**ZnAu (CsCl type): finding the right shear strain between [001] and [110] for a target maximum zone-centre phonon frequency without LO shift**

Goal for ZnAu (CsCl type): find the shear strain between [001] and [110] at which its maximum zone-centre phonon frequency without LO shift reaches 137.97 cm⁻¹, within 1.00 cm⁻¹. We calculate this with PBE in VASP. The available settings are limited to 0, +1.5, +3 and +4.5 %, and the answer must be sought among these.

Starting point 0 %, result 128.63 cm⁻¹. Since the first run already used an extreme setting and its value was too low, the search can only move one way. +3 % is next and gives 141.95 cm⁻¹. Going by a linear estimate, about +2.1 %. The nearest setting is +1.5 %, giving 135.08 cm⁻¹. So the available settings skip over the target: +1.5 % and +3 % are adjacent, their results straddle 137.97 cm⁻¹, and both are outside the tolerance. Closest is +1.5 % at 135.08 cm⁻¹. Linear interpolation between them suggests about +2.1 %.